Problem: at which share of Ti replaced by Ta does the shear modulus of TiB2 (P6/mmm) reach 260 GPa, within 3 GPa? We answer this with PBEsol calculations in Quantum ESPRESSO 7.5. Calculations are available only at the following settings: 0, 33.3, 66.7 and 100 %.

Starting at 100 %, the calculation yields 213 GPa. Here the first result is too low, and it came from an extreme setting. That leaves settings on one side only. Taking 33.3 % next, we obtain 261 GPa. So 33.3 % is the answer, giving 261 GPa. By interpolation, the setting for exactly 260 GPa is about 34.7 %.